Which of these 15 films that contain nitrogen has an ionisation energy of 5.020 eV, within 0.100 eV? The ionisation energy is calculated with PBEsol in VASP, one candidate at a time.

Here is the mean nearest-neighbour distance for each candidate, taken from earlier calculations.

| candidate | crystal structure | film | mean nearest-neighbour distance (Å) |
|---|---|---|---|
| Y2Al4Ga3N9(010) | – | 14 Å, Y at the surface | 1.9316 |
| Ga2AsN(11-20) | – | 7 Å, As at the surface | 2.0310 |
| Zr2N2O(001) | Pnma | 16.8 Å | 2.1260 |
| ScAlN2(001) | I4_1/amd | 6.3 Å | 2.0485 |
| Al3InN4(11-20) | P3m1 | 8.0 Å | 1.8792 |
| Si4SbN3O2(110) | – | 9 Å, Sb at the surface | 1.7518 |
| GaInN2(010) | Cm | 5.0 Å | 1.9353 |
| ScInN2(001) | I4_1/amd | 9.1 Å | 2.2115 |
| YSc2InN4(100) | I4/mmm | 4.6 Å | 2.1805 |
| TaNO(100) | C2/m | 18.6 Å | 1.9325 |
| Li2ZrN2(10-11) | P-3m1 | 5.0 Å | 2.0529 |
| Mg3BN3(110) | P4/mmm | 6.5 Å | 1.7487 |
| LiSi2N3(110) | Cmc2_1 | 9.2 Å | 1.7427 |
| ScAlGaN3(110) | I4mm | 6.5 Å | 2.0288 |
| BN(10-10) | wurtzite | 8.8 Å | 1.4970 |

In earlier results for films that contain nitrogen, the ones with a larger mean nearest-neighbour distance have mostly had a lower ionisation energy. We use this to pick the next candidate.

The first candidate is Y2Al4Ga3N9(010), with an ionisation energy of 2.955 eV. Too low. We move to a smaller mean nearest-neighbour distance and try LiSi2N3(110) (1.7427 Å), which gives 5.577 eV. Drawing a straight line through the last two points, the target should sit near a mean nearest-neighbour distance of 1.7828 Å. Si4SbN3O2(110) is nearest among those left, with 1.7518 Å, and comes out at 4.978 eV. This crystal is the one we were after, and the search ends.